### Searching among crystals that contain palladium for a given maximum atomic spin moment

Our task is to find, among 12 crystals that contain palladium, a crystal whose maximum atomic spin moment equals 0.914 μB within 0.100 μB. Calculations with PBEsol in the unnamed plane-wave code are carried out for one candidate at a time.

Earlier work has established the density of states near the Fermi level of all candidates. The values are as follows.

```
candidate     structure  DOS within 0.2 eV of the Fermi level (states/eV per atom)
CoNi6Pd            R-3m                                                       1.55
Ni3Pd4             R-3m                                                       1.62
FeCo2Pd4           R-3m                                                       1.01
MnPd2Pt2Ru3        Pmmm                                                       1.20
MnPd2As         Heusler                                                       0.38
VPd3             I4/mmm                                                       0.83
LiMnPd2         Heusler                                                       0.29
MnFe4Pd5           P2/m                                                       0.69
Ni7Pd              C2/m                                                       1.61
Ni3Pd        Cu3Au type                                                       1.61
MnFe2Ni4Pd         Pmmm                                                       0.89
CoPd               Pmmm                                                       0.94
```

Since earlier results for crystals that contain palladium show that a higher density of states near the Fermi level mostly accompanies a smaller maximum atomic spin moment, we let the density of states near the Fermi level guide the choice.

1. The first calculation, for CoNi6Pd, yields a maximum atomic spin moment of 1.915 μB.
2. The value lies above the target, which points to a crystal with a higher density of states near the Fermi level. For Ni3Pd4, with 1.62 states/eV per atom, the result is 0.908 μB.

This crystal is therefore the one sought, and the search ends here.